**A target ionisation energy among films that contain aluminium**

The question was which of 10 films that contain aluminium reaches an ionisation energy of 6.8 eV within 0.1 eV, and we answered it by calculating one candidate at a time with RPBE in SIESTA 5.4.2. The geometries used here come from earlier relaxations with PBEsol. Earlier calculations give the band gap of each candidate, listed below.

\begin{tabular}{lrrr}
\hline
candidate & crystal structure & film & band gap (eV) \\
\hline
AlN(110) & zinc blende & 7.7 Å & 2.458 \\
AlIn3P4(11-20) & P3m1 & 6.1 Å & 1.290 \\
Al2O3(10-11) & R-3c & 3.9 Å & 3.466 \\
Sc2AlN3(010) & C2/c & 13.9 Å & 0.479 \\
AlGaO3(11-20) & R3c & 7.3 Å & 2.345 \\
Al3As2P(100) & I-4m2 & 5.9 Å & 0.283 \\
AlInSbP(11-20) & R3m & 10.5 Å & 0.363 \\
AlGa3In2As6(10-10) & P31m & 18.4 Å & 0.968 \\
AlGa2SbAs2(100) & Imm2 & 8.3 Å & 0.824 \\
AlIn2AsP2(11-20) & P3m1 & 4.1 Å & 1.983 \\
\hline
\end{tabular}

Among films that contain aluminium, a larger band gap has mostly gone with a higher ionisation energy in earlier results, and this guides which candidate to try.

1. Starting with AlGa2SbAs2(100), we obtain 4.6 eV.
2. Too low, so a larger band gap was needed next. Al2O3(10-11), with a band gap of 3.466 eV, yields 6.9 eV.

This lies within the tolerance around the target of 6.8 eV, so this crystal is the one sought, found after two runs.